## Searching crystals that contain cadmium for a wanted value of band gap

Out of 11 crystals that contain cadmium, the aim was to find one with a band gap of 2.2 eV, allowing 0.1 eV. Candidates were calculated one after another with r2SCAN+D3(BJ) in VASP 6.6.1. The calculations started from structures that had been relaxed with PBEsol.

We already had the mean atomic mass for all candidates, as shown in the table.

```
candidate     structure  mean atomic mass (u)
Cd6Te2SeS3         P3m1                    92
ZnCdHg2Te4         Pmm2                   136
Cd5SeS4              Cm                    77
Zn2CdSn           F-43m                    90
CdSnO3             Pnma                    56
CdHgSeS            P3m1                   106
MgZnCd2S4          P3m1                    55
MgCd2SeS2         I-4m2                    65
Cd5SnSe4S2         P3m1                    88
Cd6TeSe5             R3                   100
Ga2Cd2BiSbS8         C2                    68
```

For crystals that contain cadmium, earlier results indicated that a higher mean atomic mass mostly went with a smaller band gap. We used this to choose among the candidates. For the first candidate, CdHgSeS, the calculation gave 0.3 eV. Since the value was below the target, the search moved to a lower mean atomic mass with MgZnCd2S4, at 55 u, which gave 2.2 eV. The value was close enough to 2.2 eV, and the search stopped with this crystal.